**Screening crystals of space group P4/mmm for a crystal with a given formation energy**

Suppose we need a crystal with a formation energy of -2.19 eV/atom, within 0.10 eV/atom, from a set of 11 crystals of space group P4/mmm. Calculations with PBEsol in GPAW are done for one candidate after another.

The table below lists the mean nearest-neighbour distance of each candidate, taken from earlier calculations.

| candidate | mean nearest-neighbour distance (Å) |
|---|---|
| Ca2TaSnO6 | 2.1673 |
| Ca2TiNbO6 | 2.0892 |
| Sr2TaSnO6 | 2.1839 |
| Sr6SeCN2 | 2.6858 |
| TiTaW2Mo4 | 2.7241 |
| Sr2LaBiO6 | 2.3347 |
| CuSnPF | 2.2356 |
| HfTeF2 | 2.2340 |
| Ba2TaSnO6 | 2.2074 |
| Nb2FeRu | 2.6578 |
| HfNbN2 | 2.2203 |

In earlier results for crystals of space group P4/mmm, the mean nearest-neighbour distance and the formation energy mostly rise together, those with a larger mean nearest-neighbour distance having a higher formation energy. We follow this trend in choosing.

1. For Ca2TiNbO6, the first candidate, the result is -3.02 eV/atom.
2. Being below the target, this points to a larger mean nearest-neighbour distance, so we try HfTeF2 at 2.2340 Å. It yields -2.41 eV/atom.
3. A straight line through the last two results puts the target at a mean nearest-neighbour distance of about 2.2862 Å. Of the remaining candidates, Sr2LaBiO6 comes nearest with 2.3347 Å, and it gives -2.15 eV/atom.

It matches the target of -2.19 eV/atom, and the search stops with this crystal.